Target: mean nearest-neighbour distance of In3Ni2Au (Cccm) equal to 2.655 Å ± 0.002 Å, varying the pressure. Method: PBEsol, run in GPAW. The set of permitted settings is restricted to 0, 2.5, 5 and 7.5 GPa.

Starting at 5 GPa, the result is 2.619 Å. Present result: too low. Relevant relation: pressure usually brings the atoms closer together. Next setting: 2.5 GPa. Result at 2.5 GPa: 2.636 Å.

A straight line through the two most recent runs puts the target at roughly −0.3 GPa. The next run uses 0 GPa, the closest possible setting, and yields 2.654 Å. With this result the target of 2.655 Å is reached within the tolerance, and the search stops.